To find a crystal among 10 crystals of four elements with a band gap of 1.0 eV to within 0.1 eV, sequential WC calculations were carried out in SIESTA 5.4.2.

Earlier calculations had provided the formation energy for every candidate, as summarised in the following table.

| candidate | formation energy (eV/atom) |
|---|---|
| LaZn2InAs (P4/nmm) | −0.431 |
| BaZr2SnO6 (Amm2) | −3.047 |
| YTaPb2O6 (P4/mmm) | −2.418 |
| NaSbSeO (R3m) | −0.937 |
| Na2TiCrO6 (P4/mmm) | −2.260 |
| GeBiSbSe4 (I-4m2) | −0.207 |
| ScAlCu2O4 (P-3m1) | −2.300 |
| NaLiCu2Te2 (P-3m1) | −0.466 |
| SiGePb4C2 (Pm) | 1.088 |
| LiNb2HO6 (R3) | −2.326 |

Among crystals of four elements, a higher formation energy had mostly gone with a smaller band gap in earlier results, and this was used to select the next candidate. First, 0.0 eV was obtained for SiGePb4C2. To raise the result, we selected GeBiSbSe4, whose formation energy of −0.207 eV/atom was lower, and obtained 0.0 eV. As the result was too low, NaSbSeO followed, with a lower formation energy of −0.937 eV/atom. It gave 1.3 eV. A linear estimate from the last two results indicated a formation energy of about −0.769 eV/atom. The nearest remaining candidate, NaLiCu2Te2 (−0.466 eV/atom), yielded 1.0 eV. This value fell within the tolerance, so the crystal was accepted and the search was concluded.